## A crystal with the wanted band gap among crystals that contain bismuth

Target: a band gap of 0.75 eV, within 0.10 eV, for one of 10 crystals that contain bismuth. Calculations are done one at a time with LDA in SIESTA 5.4.2. Before these calculations, all structures had been relaxed using PBEsol.

Already available for all candidates is the mean atomic mass:

| candidate | structure | mean atomic mass (u) |
|---|---|---|
| Mn2CuBiSe4 | Cm | 87.3 |
| K2NbBiO6 | P4/mmm | 47.6 |
| InBiC3N6 | R3c | 40.4 |
| Li2NbBiO6 | R3 | 41.2 |
| BaSrBi | I4/mmm | 144.6 |
| Ba2TaBiO6 | R-3 | 76.1 |
| AuPdSn6Bi2 | P2 | 143.4 |
| Au4SiPbBi2P2 | Amm2 | 150.3 |
| AuBiO3 | Ama2 | 90.8 |
| Sr2MnBiO6 | Fm-3m | 53.5 |

For crystals that contain bismuth, earlier results link a higher mean atomic mass with a smaller band gap in most cases. Candidates are picked with this in mind.

The first calculation, for BaSrBi, gives 0.00 eV. To bring the value up, AuBiO3 is chosen (mean atomic mass 90.8 u, lower). Result: 0.78 eV. This is the crystal that was looked for, so the search stops here.